Our aim was to find a candidate among 12 crystals that contain indium with a band gap within 0.03 eV of 0.32 eV. The calculations were done one crystal at a time in VASP 6.6.1 with LAK. Before these calculations, the crystal structures had been relaxed with r2SCAN. The known mean atomic mass values of the candidates are these:

<table>
<tr><th>candidate</th><th>structure</th><th>mean atomic mass (u)</th></tr>
<tr><td>In5SbAsP3</td><td>R3m</td><td>86.37</td></tr>
<tr><td>AlIn4Sb5</td><td>R3m</td><td>109.51</td></tr>
<tr><td>Sc2In2As3F3</td><td>C2</td><td>60.13</td></tr>
<tr><td>K2InAuCl6</td><td>Fm-3m</td><td>60.27</td></tr>
<tr><td>Al2GaIn2P5</td><td>R3m</td><td>50.82</td></tr>
<tr><td>In3Sb2N</td><td>P3m1</td><td>100.33</td></tr>
<tr><td>In6BSb7</td><td>R3</td><td>110.86</td></tr>
<tr><td>AlInBi2</td><td>R3m</td><td>139.94</td></tr>
<tr><td>LiInPb2O6</td><td>P-31m</td><td>63.22</td></tr>
<tr><td>GaIn6Sb7</td><td>R3</td><td>115.07</td></tr>
<tr><td>In5AsP3N</td><td>R3m</td><td>75.60</td></tr>
<tr><td>InAuTeSe</td><td>R3m</td><td>129.59</td></tr>
</table>

Our choice was guided by earlier results for crystals that contain indium, where those with a higher mean atomic mass mostly have a smaller band gap.

We started with In3Sb2N, which gives 0.00 eV.

Since this is too low, the next candidate should have a lower mean atomic mass. We chose In5SbAsP3 (86.37 u) and got 0.00 eV.

The result is too low. In5AsP3N, with a mean atomic mass of 75.60 u, is a candidate with a lower mean atomic mass, and it gives 0.00 eV.

The value is below the target, so we picked Sc2In2As3F3, which has a lower mean atomic mass (60.13 u). Its result is 0.65 eV.

A linear estimate based on the last two results gives a mean atomic mass of about 67.98 u. Of the remaining crystals, LiInPb2O6 is closest at 63.22 u, and its result is 0.25 eV.

This is lower than we want, so we went to K2InAuCl6, whose mean atomic mass of 60.27 u is lower. We get 0.33 eV.

That is close enough, so this is the one.